Among 10 crystals of space group R-3m that contain selenium, we look for a volume per atom of 20.918 Å³, within 0.300 Å³. One candidate at a time, r2SCAN calculations in the unnamed code give the volume per atom.

The table lists the mean atomic mass of each candidate, which is already known.

| candidate | mean atomic mass (u) |
|---|---|
| Zn4CdTe4Se | 96.33 |
| Pb2Se3S | 113.90 |
| ZnNiSe2 | 70.50 |
| SnPbSe2 | 120.96 |
| Cd2TeSe | 107.85 |
| Ge8Te4SeS3 | 79.16 |
| Sc2GeSe | 60.38 |
| Pb8Te4SeS3 | 146.45 |
| Sc2TeSe | 74.12 |
| Sn8Te4SeS3 | 102.20 |

The choice of candidates follows earlier results for crystals of space group R-3m that contain selenium, in which those with a higher mean atomic mass mostly show a larger volume per atom. First comes Pb8Te4SeS3, with a result of 30.902 Å³. This is too high, so we move to a crystal with a lower mean atomic mass: Ge8Te4SeS3, with 79.16 u. It gives 23.390 Å³. We need a lower result, so we take Sc2GeSe, with a lower mean atomic mass of 60.38 u. The calculation gives 20.902 Å³. The search therefore ends with this crystal as the one we are looking for.